I looked for the thickness of a film with (11-20) faces at which MgCd2O3 (P3m1) has an electron affinity of 3.9 eV, allowing 0.1 eV either way, using HSE06 in VASP. The calculations used crystal structures that had previously been relaxed with PBE. The calculations can only be carried out at 3.5, 5.2, 7 and 8.7 Å, so the answer is limited to these settings.

The starting point was 3.5 Å, where the result was 3.4 eV.

7 Å was tried next, because the first run, made at the end of the range of settings, gave a value that was too low and left candidates on one side only. It gave 4.2 eV.

As the runs at 3.5 Å and 7 Å lie on either side of the target, the next run was at 5.2 Å, between them, giving 3.9 eV.

As this is within the tolerance, no further runs were needed. The search took three runs in total.